How the band gap of In2SeS (P-6m2) responds to biaxial strain in the (0001) plane

We seek the biaxial strain in the (0001) plane for which the band gap of In2SeS (P-6m2) equals 0.967 eV within 0.030 eV. The calculations are done with G0W0@PBE using VASP. Structural relaxation was done separately, using r2SCAN+D3(BJ). The set of possible settings was limited to -1, 0, +1 and +2 %.

We begin at 0 %. The result is 1.212 eV.

The target is lower than this. A second point at +2 % is taken to find the direction. It returns 0.759 eV.

A straight line through the last two runs reaches the target at about +1.1 %. The nearest available setting is +1 %. It gives 0.987 eV.

The result falls within the tolerance. In total, the search took three runs.